How to screen films with (110) faces for a target minimum direct gap

This search goes through 9 films with (110) faces to find one with a minimum direct gap of 4.46 eV, within 0.09 eV. The minimum direct gap is calculated with LDA in CP2K, one candidate at a time. Before we start, let's look at the mean nearest-neighbour distance of each candidate, as found in earlier calculations.

\begin{tabular}{lrrr}
\hline
candidate & crystal structure & film & mean nearest-neighbour distance (Å) \\
\hline
Mg2ZnGeO4(110) & – & 8 Å, Ge at the surface & 2.0750 \\
Mg2ZnSnO4(110) & – & 8 Å, Sn at the surface & 2.0941 \\
In2SbAs(110) & I-42d & 6.7 Å & 2.6582 \\
ZnO(110) & zinc blende & 11.3 Å & 1.9145 \\
Na2Se(110) & antifluorite & 9.7 Å & 2.8258 \\
TiO2(110) & rutile & 13.0 Å & 1.8516 \\
ScAsO4(110) & I4\_1/amd & 9.5 Å & 1.7603 \\
MgO(110) & zinc blende & 9.6 Å & 1.9292 \\
YPO4(110) & I4\_1/amd & 4.9 Å & 1.6567 \\
\hline
\end{tabular}

Since earlier results for films with (110) faces show that a larger mean nearest-neighbour distance mostly comes with a smaller minimum direct gap, the mean nearest-neighbour distance gives us a hint about where to look. As a first try, MgO(110) gives 2.82 eV. Because the result is too low, we choose YPO4(110), whose mean nearest-neighbour distance of 1.6567 Å is smaller. Its result is 4.41 eV. Here we have found the crystal we wanted, after two runs.